Among 11 films that contain oxygen, one with an electron affinity of 4.41 eV within 0.10 eV is sought. Each candidate is calculated separately using PBE in Quantum ESPRESSO 7.5.

The table below lists the band gap of each candidate, taken from earlier calculations.

\begin{tabular}{lrrr}
\hline
candidate & crystal structure & film & band gap (eV) \\
\hline
TeO3(100) & Pnma & 7.9 Å & 0.66 \\
Si4SeO7(010) & – & 9 Å, Se at the surface & 0.69 \\
Si2SeO3(001) & – & 7 Å, Se at the surface & 2.39 \\
LaAsO3(001) & P2\_1/m & 6.1 Å & 3.07 \\
HfGeO4(001) & I4\_1/a & 10.6 Å & 3.49 \\
Ba2LaNbO6(010) & C2/m & 6.1 Å & 2.23 \\
Na2TaNbO6(11-20) & R-3 & 11.1 Å & 2.81 \\
CsClO3(100) & Pmn2\_1 & 9.8 Å & 5.12 \\
Y2Si2O7(110) & C2/m & 16.3 Å & 4.27 \\
ScTaO4(001) & P2/c & 7.7 Å & 3.01 \\
CaTa2O6(100) & P4\_2/mnm & 7.4 Å & 3.23 \\
\hline
\end{tabular}

The choice was guided by earlier results for films that contain oxygen, in which a larger band gap mostly comes with a smaller electron affinity.

TeO3(100) is calculated first. Its electron affinity is 8.20 eV. Too high a value calls for a larger band gap. The next candidate, CaTa2O6(100) with 3.23 eV, gives 4.43 eV. The result matches the target of 4.41 eV, so this is the crystal sought. The search took two runs.